The search covers 14 films with (010) faces. Goal: a band gap of 4.6 eV, within 0.1 eV. Each candidate is run separately with r2SCAN+rVV10 in the unnamed code. The mean nearest-neighbour distance of every candidate is known from earlier calculations and listed below.

```
candidate         crystal structure                     film  mean nearest-neighbour distance (Å)
NiPtSi2(010)                 Pmc2_1                   17.4 Å                                 2.31
ScAlN2(010)                  Pna2_1                   13.7 Å                                 1.91
Nb2O5(010)                     Pmmn                    6.4 Å                                 1.86
Mg2ZnHgO4(010)                 Amm2                   12.0 Å                                 1.96
Al6CoNi3Ru2(010)               Cmmm                   12.5 Å                                 2.45
InAgS2(010)                  Pna2_1                    8.2 Å                                 2.44
TiSi(010)                      Cmmm                    8.4 Å                                 2.63
Al3Ag(010)                        –  12 Å, Ag at the surface                                 2.73
NiPdSiGe(010)                P2_1/m                    6.9 Å                                 2.29
KCSN(010)                      Pbcm                    9.9 Å                                 1.70
HgP4(010)                    P2_1/c                   13.0 Å                                 2.26
FeAsSe(010)                  P2_1/c                    8.7 Å                                 2.28
ZrTi3O8(010)                   Cmmm                   10.0 Å                                 1.91
NbVO5(010)                       Cm                    3.7 Å                                 1.74
```

The choice rests on earlier results for films with (010) faces. There, the band gap is mostly smaller where the mean nearest-neighbour distance is larger. Starting with NbVO5(010) gives 2.6 eV. Too low. A crystal with a smaller mean nearest-neighbour distance comes next: KCSN(010), at 1.70 Å. It gives 4.7 eV. Done in two runs: this crystal is the one that was looked for.